Calculations with PBEsol, run in Quantum ESPRESSO 7.5, are used here to find the share of N replaced by P that brings the volume per atom of AlN (zinc blende) to 13.54 Å³ within 0.40 Å³. The search is confined to 0, 25, 50, 75 and 100 %, as these are the only settings at which runs can be made.

To begin with, a calculation at 75 % yields 17.35 Å³. With the value too high and no direction yet known, the next calculation goes to 100 %. It returns 20.43 Å³. A straight line through the last two runs reaches the target at about 44 %. The nearest available setting is 50 %, which gives 14.76 Å³. Heading the right way but not yet there, the next calculation goes on to 25 %. It returns 12.62 Å³. The two neighbouring settings 25 % and 50 % straddle the target of 13.54 Å³, but neither result is close enough to count. The smaller miss belongs to 25 %, with 12.62 Å³. Joining the two results with a straight line puts the target at about 36 %.